For KBe2BO3F2 (R32), the pressure was sought at which the calculated minimum direct gap equals 7.17 eV within 0.10 eV. All runs used PBEsol in VASP 6.6.1. Only the settings 0, 5, 10, 15 and 20 GPa were accessible in the calculations.

Starting at 0 GPa, the calculation yields 6.17 eV.

The first run was made at one end of the available range, and its result was too low. Only settings on one side of it therefore remain, and the next run uses 10 GPa, which gives 7.91 eV.

From a straight line through the two most recent results, the target should be met at roughly 5.7 GPa. At 5 GPa, the nearest available setting, the result is 7.16 eV.

This lies within the tolerance, so the search ends here.